Question: at which biaxial strain in the (0001) plane does the minimum direct gap of AlInO3 (R3m) reach 3.50 eV, within 0.03 eV? Calculations with r2SCAN in GPAW 26.7.0 are used to answer it. All calculations start from structures relaxed earlier with PBEsol. For this search, runs are limited to -2.4, -1.2, 0, +1.2 and +2.4 %.

Starting point: 0 %, with a result of 3.18 eV. The result falls short of the target, and one run gives no direction. The second run, at +2.4 %, yields 2.89 eV. The last two runs define a straight line that meets the target at about -2.6 %. At -2.4 %, the nearest setting available, the result is 3.48 eV. The result matches 3.50 eV within the tolerance. The search ends here.

Below, the complete sequence of runs is given as a table, from first to last.

| strain (%) | minimum direct gap (eV) |
|---|---|
| 0 | 3.18 |
| 2.4 | 2.89 |
| -2.4 | 3.48 |